## The pressure at which SrZrCo2O6 (P4/mmm) reaches a target density

Runs with optB88-vdW in SIESTA 5.4.2 are used to find the pressure at which SrZrCo2O6 (P4/mmm) has a density of 6.62 g/cm³, to within 0.02 g/cm³. Calculations are available only at the following settings: 0, 3, 6, 9 and 12 GPa.

At 0 GPa, the first run yields 6.29 g/cm³.
The next run uses 6 GPa and gives 6.47 g/cm³. This choice follows from the value so far being too low, since pressure raises the density.
On a straight line through the two latest runs, the target falls at about 11.0 GPa. At 12 GPa, the nearest setting, the value is 6.63 g/cm³.
The search ends at 12 GPa, where the value of 6.63 g/cm³ meets the target of 6.62 g/cm³.